Suppose we need a band gap of 1.268 eV, within 0.100 eV, and have 10 crystals of space group Pm to choose from. Using r2SCAN+D4 in the unnamed code, we calculate the band gap of one candidate after another. We start from the formation energy values of the candidates, which come from earlier calculations:

| candidate | formation energy (eV/atom) |
|---|---|
| Bi4Se5S | -0.4400 |
| In4Se3S | -0.6907 |
| Zn4Cd4TeSe3S4 | -0.7972 |
| BiSbP2O8 | -2.0919 |
| Zn8TeSe3S4 | -0.8727 |
| Cd8TeSe3S4 | -0.7572 |
| BiSbAs2O8 | -1.4289 |
| BiSbAsPO8 | -1.7505 |
| In4TeSe2S | -0.6214 |
| Bi4SeS5 | -0.4788 |

We can use a trend from earlier results: in crystals of space group Pm, a higher formation energy usually comes with a smaller band gap.

First comes Zn4Cd4TeSe3S4: 0.953 eV.

The result is below the target, so we move to a lower formation energy. The crystal Zn8TeSe3S4, at -0.8727 eV/atom, gives 1.308 eV.

So this is the crystal we wanted, found after two runs.